This entry searches 10 crystals that contain tantalum for one with a longitudinal speed of sound of 6.410 km/s, within 0.070 km/s. Each candidate is calculated in turn with SevenNet-0 in SevenNet 0.13.0.

From earlier calculations, the candidates have the following values of volume per atom.

```
candidate,structure,volume per atom (Å³)
TaNbCo4,P-6m2,12.76
TaB2,P6_3/mmc,9.87
TaW6,C2/m,16.44
ScTaO4,P2_1/c,12.02
HfTaVN3,P-6,11.35
HfTa2NbMo4,P4/mmm,17.29
TaNbAg2O6,R3,12.70
Ta3Nb3As2P4,Imm2,16.78
Na3Ta2AgSb2O12,R3,12.14
K2Li8TaNbO10,P1,11.40
```

Among crystals that contain tantalum, a larger volume per atom has mostly gone with a lower longitudinal speed of sound in earlier results. That is a useful guide for picking the next candidate. A first calculation for K2Li8TaNbO10 yields a longitudinal speed of sound of 5.553 km/s. To bring the value up, a crystal with a smaller volume per atom is needed. TaB2, with a volume per atom of 9.87 Å³, gives 6.403 km/s. This meets the target: TaB2, with 6.403 km/s, found after two runs.